Finding a target band gap among crystals that contain sodium

Our goal is a band gap of 3.367 eV, within 0.100 eV, among 11 crystals that contain sodium. We run PBE0@PBE in GPAW on one candidate at a time. The crystal structures had been relaxed with PBE before these calculations. The following table gives the known mean atomic mass for each candidate.

| candidate | mean atomic mass (u) |
|---|---|
| Na2YAuCl6 (Fm-3m) | 54.46 |
| NaAuO2 (C2/m) | 62.99 |
| NaSiGeN3 (Cm) | 27.62 |
| Na2TaNbO6 (R-3) | 41.58 |
| Na2CO3 (C2/m) | 17.66 |
| Na2LiC3N3O3 (Cm) | 14.91 |
| Na3LiBr4 (P-43m) | 49.44 |
| Na3PSe4 (P-42_1c) | 51.98 |
| Na2BrCl (R-3m) | 40.33 |
| NaRhO2 (Fd-3m) | 39.47 |
| KNaTe (Pnma) | 63.23 |

Among crystals that contain sodium, a higher mean atomic mass mostly goes with a smaller band gap, according to earlier results. That helps us decide which candidate to try.

For NaRhO2, the first crystal we try, the result is 3.795 eV. Too high. We pick Na2TaNbO6, whose mean atomic mass is higher at 41.58 u, and obtain 4.799 eV. The result for Na2TaNbO6 breaks the rule of thumb, a reminder that the mean atomic mass is not the only factor. The search continues. Since the result is too high, the next candidate should have a higher mean atomic mass. We take Na2YAuCl6 (54.46 u) and get 3.864 eV. Fitting a straight line to the last two results gives a mean atomic mass of about 61.31 u. The best match left is NaAuO2 (62.99 u), which comes out at 3.545 eV. To bring the result down, we choose KNaTe, whose mean atomic mass of 63.23 u is higher. Its result is 3.350 eV. That matches the target within the tolerance, and the search ends with this crystal.